We search for the share of Ga replaced by Al that brings the lattice parameter a of YGa2InO6 (R3) to 5.27 Å ± 0.01 Å, using PBEsol in VASP. Calculations are available only at 0, 25, 50, 75 and 100 %.

We start at 25 % and obtain 5.33 Å. The value is above the target. To see the direction of change, the next run is at 0 %, which gives 5.35 Å. The step went the wrong way, so we try the other side, at 75 %, and obtain 5.29 Å. The last step helped but fell short. The run at 100 %, further along, gives 5.27 Å. The run at 100 % gives 5.27 Å, which is close enough to 5.27 Å. In total, four runs were needed.